Finding the pressure that gives TiTaCuRu (F-43m) a target density

Using PBE in VASP 6.6.1, we looked for the pressure at which the density of TiTaCuRu (F-43m) equals 10.781 g/cm³ to within 0.020 g/cm³. Only the settings 0, 2, 4 and 6 GPa are available for runs, so the search is limited to these.

The first run, at 0 GPa, gives 10.733 g/cm³. Our current value is too low. Physics points the way here: pressure raises the density. Following that, we moved to 2 GPa and obtained 10.843 g/cm³. The target of 10.781 g/cm³ lies between the results for 0 GPa and 2 GPa, two neighbouring settings, and neither is close enough to count. The search therefore ends with 0 GPa as the closest setting, at 10.733 g/cm³. Linear interpolation between the two results suggests the target would be reached at about 0.9 GPa.